### Setting the mean nearest-neighbour distance of TaW3Se4S4 (P3m1) by varying the shear strain between [1-100] and [11-20]

Calculations with PBE+D3(BJ) in VASP are used to find the shear strain between [1-100] and [11-20] at which the mean nearest-neighbour distance of TaW3Se4S4 (P3m1) equals 2.4712 Å within 0.0006 Å. Runs are restricted to 0, +1.2, +2.4 and +3.6 %, and the search is confined to these settings.

The search begins at 0 %, with a result of 2.4754 Å. The first run used the setting at one end of the range, and its result was too high. Only settings on one side remain, so the next run used +2.4 %, which gave 2.4668 Å. A straight line through the last two runs reaches the target at about +1.2 %. The nearest available setting, +1.2 %, gives 2.4711 Å. Since the result is within the tolerance, the search ends.

The table below lists every run described above, in the order in which they were made.

| strain (%) | mean nearest-neighbour distance (Å) |
|---|---|
| 0 | 2.4754 |
| 2.4 | 2.4668 |
| 1.2 | 2.4711 |